We sought the shear strain between [001] and [110] at which the minimum optical phonon frequency of Li2O (antifluorite) reaches 432 cm⁻¹ within 1 cm⁻¹, using PET-OMat-S calculations in UPET 0.3.1. Calculations are available only at the following settings: 0, +0.75, +1.5 and +2.25 %.

The first setting, 0 %, gives a value of 441 cm⁻¹.

A value above the target at the limiting setting restricted the search to the settings on the opposite side. Accordingly, +0.75 % was chosen for the second run, and it gave 432 cm⁻¹. The tolerance is thus satisfied, and the search terminates after two runs.